At which strain along [100] under uniaxial stress does the volume per atom of YCrO3 (Pnma) reach 10.97 Å³, within 0.01 Å³? We answer this with r2SCAN calculations in VASP 6.6.1. Keep in mind that runs can be done at -0.8, 0, +0.8 and +1.6 % and nowhere in between.

A first run at 0 % gives 10.99 Å³. The current value is too high. Since stretching a crystal usually gives it more volume, we choose −0.8 %, and the result is 10.96 Å³.

This is within the tolerance, so the search stops here. Between the runs, exactly 10.97 Å³ would lie at about −0.533 %, by interpolation.